# Finding the biaxial strain in the (0001) plane that gives AlInAs2 (R3m) its target volume per atom

This memo tracks a search: for AlInAs2 (R3m), what biaxial strain in the (0001) plane brings the volume per atom to 26.2 Å³ within 0.1 Å³? Each run uses PBEsol in VASP 6.6.1. The settings available for runs are -1, 0, +1 and +2 %, and only those.

The first run, at -1 %, gives 25.1 Å³.

So far the result is too low. We know that stretching a crystal usually gives it more volume, so that points to 0 % as the next setting. It gives 25.5 Å³.

A straight line through the last two runs reaches the target at about +1.8 %. The nearest available setting is +2 %, which gives 26.2 Å³.

That result is within the tolerance, which wraps up the search after three runs.